### Locating a wanted substitution energy among tungsten-doped crystals

To find a substitution energy of 0.40 eV, within 0.02 eV, among 10 tungsten-doped crystals, we evaluate the candidates one at a time with PBE+D3(BJ) in VASP. Previous calculations fix the distance to the site's neighbours of every candidate. The table below gathers these results.

| candidate | crystal structure | defect | mean distance to neighbours (Å) |
|---|---|---|---|
| Mo2Se3S | P3m1 | W-doped, cell of 24 atoms | 2.5254 |
| MoS2 | P6_3/mmc | W-doped, cell of 24 atoms | 2.4007 |
| MoTeSe | P-6m2 | W-doped, cell of 24 atoms | 2.7056 |
| VMo3S8 | Imm2 | W-doped, cell of 24 atoms | 2.3881 |
| VMoS4 | P-6m2 | W-doped, cell of 24 atoms | 2.3983 |
| NbMoSe4 | P-6m2 | W-doped, cell of 24 atoms | 2.5429 |
| Mo2SeS3 | C2/m | W-doped, cell of 24 atoms | 2.4418 |
| Ti2Se3S | P3m1 | W-doped, cell of 24 atoms | 2.5357 |
| ReSnSeS3 | P3m1 | W-doped, cell of 24 atoms | 2.4534 |
| MoTeS | P6_3mc | W-doped, cell of 24 atoms | 2.5672 |

The choice follows a trend from earlier results for tungsten-doped crystals: those with a larger distance to the site's neighbours mostly have a higher substitution energy.

1. The first candidate is W-doped MoS2, and its substitution energy is 0.16 eV.
2. Too low, so we pick a crystal with a larger distance to the site's neighbours. The choice is W-doped Mo2SeS3, at 2.4418 Å, which gives 0.22 eV.
3. A linear estimate calls for a distance to the site's neighbours of about 2.5651 Å. The nearest candidate still untried is W-doped MoTeS, at 2.5672 Å, and its result is 0.40 eV.

The search therefore ends with this crystal, after three runs.